Hunting through crystals of 5 elements for a target quasiparticle mass enhancement

I had 11 crystals of 5 elements and wanted one with a quasiparticle mass enhancement of 1.32, give or take 0.01. Using PBEsol+DMFT in w2dynamics 1.1.5 on the bands of Quantum ESPRESSO 7.5, I calculated the quasiparticle mass enhancement for one candidate after another. The atomic positions and cells had been relaxed with r2SCAN before I ran these calculations. DMFT describes the paramagnet at 600 K.

Earlier calculations already give the maximum instantaneous d-shell moment of each candidate, and I have collected them in the table below.

| candidate | structure | max. instantaneous moment of a d shell (μB) |
|---|---|---|
| Ta2V2Si4AsP3 | I4mm | 1.787 |
| BaSrTiNbO6 | F-43m | 1.430 |
| Ta2V2Si4As3P | I4mm | 1.794 |
| BaSrHfNbO6 | F-43m | 1.479 |
| TiZnCu2Se2S2 | Ama2 | 1.526 |
| ZrHfTiAlN | Amm2 | 1.579 |
| TaVSi2AsP | P4mm | 1.790 |
| Sr2TiTaNi2As4 | C222 | 1.639 |
| Ti2V2Si4As3P | I4mm | 1.821 |
| Nb2V2Si4As3P | I4mm | 1.796 |
| BaSrZrNbO6 | F-43m | 1.462 |

Among crystals of 5 elements, earlier results suggest that a larger maximum instantaneous d-shell moment mostly goes with a smaller quasiparticle mass enhancement. That gave me a way to choose.

I started with BaSrHfNbO6, which gives 1.40. The result is above the target, so I picked ZrHfTiAlN, whose maximum instantaneous d-shell moment is larger at 1.579 μB. It gives 1.08. A straight line through the last two results puts the target at a maximum instantaneous d-shell moment of about 1.504 μB. Of the remaining candidates, TiZnCu2Se2S2 comes nearest (1.526 μB), and it gives 1.32. This is the crystal I was looking for, and the search ends after three runs.